At what pressure does In2SeS (P3m1) have a minimum direct gap of 0.517 eV, within 0.020 eV? Calculations with PBEsol+D3(BJ) in Quantum ESPRESSO answer this. Structural relaxation preceded these calculations and was done with PBE+D3(BJ). Of all possible settings, only 0, 1.5, 3 and 6 GPa are covered by calculations.

The search begins at 1.5 GPa, with a result of 0.420 eV.

Since one run cannot show the direction, a second is made at 3 GPa after this low value. It returns 0.507 eV.

With that, the result lies within the tolerance, and the search stops after two runs.